### Finding a given lattice parameter a among crystals of space group P4/mmm that contain nickel

The task is to find, among 8 crystals of space group P4/mmm that contain nickel, one with a lattice parameter a of 2.8428 Å, within 0.0400 Å. Candidates are calculated one by one with PBE+rVV10L in VASP 6.6.1. The following table gives the mean atomic mass, known in advance, for all candidates:

| candidate | mean atomic mass (u) |
|---|---|
| NiCu6Pt | 79 |
| Mn2FeNi | 56 |
| Al3CoNi2 | 43 |
| FeNi | 57 |
| Al2NiPt | 77 |
| NiPtMo6 | 104 |
| Fe6NiPt | 74 |
| Co6NiPt | 76 |

Earlier results for crystals of space group P4/mmm that contain nickel show that a higher mean atomic mass mostly goes with a larger lattice parameter a. This guides the choice among these candidates.

Co6NiPt is calculated first and gives 3.5896 Å.

The result is above the target, so we pick a crystal with a lower mean atomic mass. This is Mn2FeNi, with 56 u. It yields 2.8632 Å.

This crystal meets the target. No further candidates are needed.